Which strain along [001] under uniaxial stress brings the transverse strain of TaNb5As2P4 (Imm2) to −0.33 %? We accept results within 0.03 %. Each run is done with SevenNet 0.13.0 at the SevenNet-0 level. Only the settings -1, -0.5, +0.5 and +1 % are available for runs.

We start at −0.5 %. The result is 0.16 %. So far the result is too high. From physics, a crystal that is stretched in one direction usually shrinks across it. The next setting is chosen on the side this points to. +1 % gives −0.32 %. The result falls within the tolerance. The search is done, with two runs in total.